Which of 11 crystals of space group P4/nmm has an entropy at 298 K of 42.78 J/(K·mol of atoms), within 0.60 J/(K·mol of atoms)? We calculate the entropy at 298 K one candidate at a time with PBEsol in Quantum ESPRESSO.

For all candidates, the mean atomic mass is known in advance:

| candidate | mean atomic mass (u) |
|---|---|
| SrZnAsF | 62 |
| SrZnSbF | 73 |
| BaAgSF | 74 |
| KLiS | 26 |
| MoSiAs | 66 |
| ZrSiSe | 66 |
| PbIF | 118 |
| HfSiSe | 95 |
| CuW | 124 |
| TiSiSe | 52 |
| BaIF | 94 |

We are guided by a trend from earlier results for crystals of space group P4/nmm: a higher mean atomic mass mostly comes with a higher entropy at 298 K.

1. The first result, for PbIF, is 46.19 J/(K·mol of atoms).
2. To bring the value down, the search moves to a lower mean atomic mass and takes BaIF (94 u), which gives 42.48 J/(K·mol of atoms).

This crystal is the one we were looking for, and the search ends here after two runs.